This section follows a search for the biaxial strain in the (001) plane that brings the mean nearest-neighbour distance of KLaZrTiO6 (I-4) to 2.1191 Å, with a tolerance of 0.0010 Å, based on PET-MAD-S 1.6 runs in UPET. Runs are available at -1.5, 0, +1.5 and +3 % and at no other settings, which means the setting in question can only be one of these.

A first calculation at 0 % yields 2.1050 Å. It is known that stretching a crystal usually moves its atoms apart. With the current value too low, this pointed the search toward +3 %, and the run there gave 2.1190 Å. This satisfies the tolerance, and the search is complete.